## Selecting a candidate by density from crystals that contain fluorine

To find which of 11 crystals that contain fluorine reaches a density of 4.8 g/cm³ (within 0.1 g/cm³), candidates were run one by one with PBEsol in GPAW 26.7.0.

Already available for all candidates is the mean atomic mass, shown below.

```
candidate,mean atomic mass (u)
CrF2 (P2_1/c),30.0
MgF2 (P4_2/mnm),20.8
CaHgF4 (Cmmm),52.8
Sr3ZnHF7 (Amm2),38.5
AlNiF5 (Immm),25.8
SrF2 (Pnma),41.9
Rb4PF (P-6m2),65.3
Ba2IBrF2 (P4mm),86.6
CsCaF3 (cubic perovskite),46.0
CsF (rock salt),76.0
K2ZrF6 (C2/c),31.5
```

Within crystals that contain fluorine, the mean atomic mass and the density have tended to rise together: those with a higher mean atomic mass mostly have a higher density. This informs the choice.

First up is MgF2, at 3.1 g/cm³. That is too low, so a crystal with a higher mean atomic mass is next: Rb4PF, with a mean atomic mass of 65.3 u. It gives 3.4 g/cm³. The value is below target. A higher mean atomic mass should help, so Ba2IBrF2 (mean atomic mass 86.6 u) was run next and gives 5.4 g/cm³. Drawing a straight line through the last two points places the target near a mean atomic mass of 80.2 u. CsF (76.0 u) is nearest among those left and gives 4.8 g/cm³. Since this crystal fits, the search stops after four runs.